# Biaxial strain in the (001) plane as a means of setting the band gap of KNbO3 (P4mm)

The aim is to find the biaxial strain in the (001) plane at which KNbO3 (P4mm) has a band gap of 1.53 eV, to within 0.01 eV. Calculations were carried out with PBE in Quantum ESPRESSO 7.5. Before these calculations, all structures were relaxed with LDA. The setting may take the values 0, +0.75, +1.5 and +2.25 % and no others.

The value obtained at 0 %, the starting point, is 1.66 eV. The value from the first run, taken at an end of the range, was too high. Since the search cannot go further in that direction, it proceeds to +1.5 %, where the value is 1.57 eV.

From a linear estimate based on the last two runs, about +2.17 % is expected to give the target. The calculation is therefore run at +2.25 % and returns 1.53 eV. This value meets the target within the tolerance, and the search is therefore complete.

The table below lists each run described above, in the sequence in which it was performed.

\begin{tabular}{lr}
\hline
strain (\%) & band gap (eV) \\
\hline
0 & 1.66 \\
1.5 & 1.57 \\
2.25 & 1.53 \\
\hline
\end{tabular}